**Finding the share of W replaced by Ta at which W (bcc) reaches a given elastic constant C12**

At what share of W replaced by Ta does the elastic constant C12 of W (bcc) reach 225.5 GPa, to within 3.0 GPa? We answer this with calculations using PBEsol in Quantum ESPRESSO. The setting cannot be varied freely here, because results can be obtained at 0, 12.5, 87.5 and 100 % and at no other values.

Starting at 100 %, we find 170.5 GPa.

The value from the first run, made at an extreme setting, is too low. Because no setting lies further out on that side, the search must turn toward the others, and the next run, with 12.5 %, gives 201.1 GPa.

We are closer but not yet there, so we continue in the same direction to 0 %, where we find 223.6 GPa.

This is within the tolerance of the target, so the search ends here.